Setting the density of GeC (zinc blende) by way of the strain along [111] under uniaxial stress

At which strain along [111] under uniaxial stress does the density of GeC (zinc blende) reach 5.52 g/cm³, within 0.01 g/cm³? Calculations with GFN1-xTB in tblite 0.8.0 should answer this. Keep in mind that runs are restricted to 0, +1.2, +2.4 and +3.6 %.

The first run, at 0 %, gives 5.66 g/cm³.

So far the result is too high. We know that stretching a crystal usually lowers its density. That points to +2.4 %, which gives 5.57 g/cm³.

Drawing a straight line through the last two results gives roughly +3.7 %. The nearest setting we can use is +3.6 %, and it gives 5.52 g/cm³.

That is within the tolerance, so the search stops here.